# Searching films with (100) faces for a chosen work function

We're looking among 15 films with (100) faces for one with a work function of 5.24 eV, give or take 0.06 eV. Each candidate is calculated with LDA in VASP, one after the other. We can start from what earlier calculations tell us, namely the mean nearest-neighbour distance of each candidate:

| candidate | crystal structure | film | mean nearest-neighbour distance (Å) |
|---|---|---|---|
| CoRh(100) | Pmmn | 9.1 Å | 2.440 |
| WP(100) | Pnma | 8.5 Å | 2.425 |
| VO2(100) | P4_2/mnm | 6.8 Å | 1.800 |
| Mg2ZnO3(100) | P2_1/m | 15.3 Å | 2.006 |
| Ta2NbAl9(100) | C2/m | 8.5 Å | 2.671 |
| PtIrGe2(100) | Pmn2_1 | 3.7 Å | 2.450 |
| IrSbS(100) | Pmn2_1 | 11.5 Å | 2.380 |
| PdPt(100) | P4/nmm | 6.9 Å | 2.628 |
| YB4(100) | P4/mbm | 14.0 Å | 1.857 |
| Cu2IN(100) | I-4m2 | 7.1 Å | 1.985 |
| ZrVSi2(100) | Pmn2_1 | 3.7 Å | 2.462 |
| FeCoNi(100) | C2/m | 17.8 Å | 2.390 |
| SiPbO4(100) | Pmn2_1 | 9.0 Å | 1.814 |
| CoPt2IrSi4(100) | – | 7 Å, Co at the surface | 2.260 |
| ZrPtSi2(100) | Pmn2_1 | 6.1 Å | 2.527 |

We can lean on what is known for films with (100) faces. There, those with a larger mean nearest-neighbour distance have mostly shown a smaller work function, and this guides the choice. The first candidate is Ta2NbAl9(100), which gives 4.40 eV. The value is below the target, so we move to IrSbS(100), with its smaller mean nearest-neighbour distance of 2.380 Å. It gives 5.26 eV. That is within the tolerance, so this crystal is the one we were looking for, found after two runs.